Here the goal is a mean nearest-neighbour distance of 1.9630 Å for Li4Nb3Mn3Te2O16 (Cm), within 0.0004 Å, and the setting to vary is strain along [010] under uniaxial stress. All runs use PET-OMat-S in UPET 0.3.1. Runs were only possible at -2.4, -1.2, 0, +1.2 and +2.4 %, so the answer is limited to those points.

First try: 0 %, which gives 1.9652 Å. Here the physics helps: stretching a crystal usually moves its atoms apart. With the current value too high, the search moves to -1.2 %, giving 1.9632 Å. That matches 1.9630 Å within tolerance, so the search is done.